# Which share of Ag replaced by Na gives AgBr (rock salt) the wanted volume per atom

Using GPAW with PBEsol, we vary the share of Ag replaced by Na for AgBr (rock salt) until its volume per atom comes to 26.00 Å³, within 0.20 Å³. Only the settings 0, 50, 75 and 100 % can be computed, and the search is restricted to them.

We start at 50 % and obtain 24.01 Å³.

Too low, but a single run does not tell us the direction. At 0 % the result is 22.91 Å³.

The last step went the wrong way, so the next run is at 75 %, on the other side. It gives 24.85 Å³.

Right direction, not far enough: we move on to 100 % and obtain 26.02 Å³.

That meets the target of 26.00 Å³ within the tolerance. The search ends after four runs.

Between the calculated points, 26.00 Å³ itself would fall at roughly 99.6 %.